# Finding the right biaxial strain in the (001) plane for a chosen static permittivity in CuAg2C3S3N3 (Cm)

For CuAg2C3S3N3 (Cm), the aim is a static permittivity of 7.1, within 0.1. The question is what biaxial strain in the (001) plane gets there, and r2SCAN calculations in the unnamed code answer it. The calculations can only be run at a fixed set of settings: 0, +1.2, +2.4 and +3.6 %.

The search opens at 0 %, with a result of 6.2.

With the first run at a limit of the range and its value too low, the remaining candidates all lie on one side. Trying +1.2 % next gives 6.4.

The last step went the right way but not far enough, so the next run goes further, to +2.4 %. It gives 6.7.

Drawing a straight line through the last two results points to roughly +4.0 %. The closest setting on offer, +3.6 %, yields 7.1.

With that, the target of 7.1 is met within the tolerance after four runs.